### Which of the crystals that contain chromium has the wanted effective electron mass

The task is to find, among 11 crystals that contain chromium, one whose effective electron mass is 1.863 mₑ, within 0.060 mₑ. I calculate candidates one by one with PBE in Quantum ESPRESSO.

The table below lists the band gap of each candidate from earlier calculations.

```
candidate   structure  band gap (eV)
CaCrO4       I4_1/amd           2.28
ScCrO3            R32           1.29
CrCuGe2O6          R3           0.37
CsCrP2Se7          C2           0.76
CsLiCrO4        F-43m           2.85
CuCrO2           R-3m           1.00
CuCrO2           C2/m           1.28
Li2NbCr3O8       R-3m           0.32
CrInO3            R3c           0.85
CrAgMoBiO8        I-4           1.41
CrGaO3            R3c           1.47
```

Earlier results for crystals that contain chromium show that those with a larger band gap mostly have a larger effective electron mass, and I use that to guide the choice.

1. For CsLiCrO4, the first candidate, the effective electron mass comes out at 3.615 mₑ.
2. Since the result lies above the target, I pick CrAgMoBiO8, whose band gap is smaller at 1.41 eV. It gives 1.747 mₑ.
3. Going by a straight line through the last two results, the target lies near a band gap of 1.50 eV. The closest remaining candidate is CrGaO3, at 1.47 eV, which gives 1.850 mₑ.

That is within the tolerance, so this is the crystal the search was for.